**Crystals of space group P3m1: search for a crystal with the required volume per atom**

The objective was a volume per atom of 13.34 Å³, within 0.60 Å³, from one of 10 crystals of space group P3m1. Candidates were calculated one after another in UPET with PET-MAD-S 1.6+D3(BJ). Known values of the mean atomic mass for the candidates are tabulated below.

| candidate | mean atomic mass (u) |
|---|---|
| LaGaTe3 | 118.29 |
| GeSnS4 | 53.26 |
| Al2InP2N | 40.79 |
| AlGaIn2Se3S | 74.41 |
| MgZnAsI | 72.88 |
| Al2GaIn3N6 | 46.02 |
| WMo3Se4S4 | 76.32 |
| AlGa2In3P6 | 58.06 |
| Zn3SeS2 | 56.54 |
| YGa2N3 | 45.06 |

Previous results for crystals of space group P3m1 had shown that a higher mean atomic mass was mostly accompanied by a larger volume per atom, and the next pick was based on this.

The initial candidate, LaGaTe3, yielded a volume per atom of 35.55 Å³. Too high. The next candidate, Al2GaIn3N6, had a lower mean atomic mass (46.02 u) and gave 12.95 Å³. The result met the target of 13.34 Å³ within the tolerance, so this was the crystal being sought.